# Search over the biaxial strain in the (001) plane for a target density of Na2Sb2TeSe3 (Pm)

For Na2Sb2TeSe3 (Pm), the biaxial strain in the (001) plane giving a density of 5.094 g/cm³ (within 0.010 g/cm³) is determined by a series of PBE+D3(BJ) runs in SIESTA. No settings other than -3, -2, -1 and 0 % were considered in the runs.

Starting at 0 %, a value of 5.072 g/cm³ is obtained.

So far the value is too low. -2 % is tried next, since stretching a crystal usually lowers its density. It gives 5.177 g/cm³.

Between -2 % and 0 % the target must be crossed, so -1 % is calculated next and gives 5.122 g/cm³.

Neither -1 % nor 0 %, adjacent among the available settings, gives a result within the tolerance, although the target of 5.094 g/cm³ lies between them. The closest result, 5.072 g/cm³, is obtained for 0 %. The target would be reached at about -0.4 % on a linear estimate.